Matching a target lattice parameter a of Nb3Sb (Pm-3n) through adjustment of the pressure

Calculations with LDA in SIESTA are used to find the pressure at which the lattice parameter a of Nb3Sb (Pm-3n) matches 5.194 Å, with a tolerance of 0.004 Å. Runs were possible at 0, 3, 6 and 9 GPa only, and the discussion below is confined to these settings.

At 6 GPa, the initial calculation yields a value of 5.171 Å.

At 3 GPa, the calculation gives 5.194 Å. This setting was selected because the preceding value was too low and because pressure usually shortens the lattice parameters.

As this value is within the tolerance of the target, the search is concluded, having required two runs in total.